## Picking one of the phosphorus-doped crystals by its maximum gap near the Fermi level

We have 15 phosphorus-doped crystals. We want one with a maximum gap near the Fermi level of 0.445 eV, give or take 0.050 eV. Each candidate is calculated in turn, using PBEsol in Quantum ESPRESSO. Each candidate's distance to the site's neighbours is known from earlier calculations. The table lists them.

| candidate | crystal structure | defect | mean distance to neighbours (Å) |
|---|---|---|---|
| NaCrS2 | R-3m | P-doped, −3% biaxial strain in the (0001) plane, cell of 28 atoms | 2.34 |
| Cd3Te2Se | P3m1 | P-doped, cell of 36 atoms | 2.51 |
| GeO2 | P4_2/mnm | P-doped, cell of 24 atoms | 2.19 |
| SiSnC2 | P3m1 | P-doped, cell of 32 atoms | 1.92 |
| ScZnGaO4 | R3m | P-doped, cell of 28 atoms | 2.45 |
| GeC | zinc blende | P-doped, cell of 32 atoms | 1.83 |
| KLaTi2O6 | Pmm2 | P-doped, cell of 40 atoms | 2.29 |
| ZnCdSiO4 | I2_12_12_1 | P-doped, cell of 28 atoms | 2.21 |
| NaO | P-62m | P-doped, cell of 36 atoms | 1.66 |
| CdSe | wurtzite | P-doped, cell of 36 atoms | 2.48 |
| ZrSiC2 | R3m | P-doped, cell of 28 atoms | 2.33 |
| MnS | R-3m | P-doped, cell of 28 atoms | 2.39 |
| AlAgO2 | P6_3/mmc | P-doped, cell of 32 atoms | 2.44 |
| SiGeN2O | Cm | P-doped, cell of 30 atoms | 2.21 |
| TiSi3O8 | Immm | P-doped, cell of 36 atoms | 2.22 |

We can use a trend seen in phosphorus-doped crystals. Those with a larger distance to the site's neighbours mostly have a smaller maximum gap near the Fermi level. The first candidate is P-doped SiGeN2O. Its maximum gap near the Fermi level comes out at 1.834 eV. Since the value exceeds the target, the next candidate should have a larger distance to the site's neighbours. This is P-doped Cd3Te2Se, at 2.51 Å, which yields 0.297 eV. A linear estimate from the last two results points to a distance to the site's neighbours near 2.48 Å. The closest remaining candidate is P-doped CdSe, with 2.48 Å. Its result is 0.462 eV. This crystal is the one we were looking for.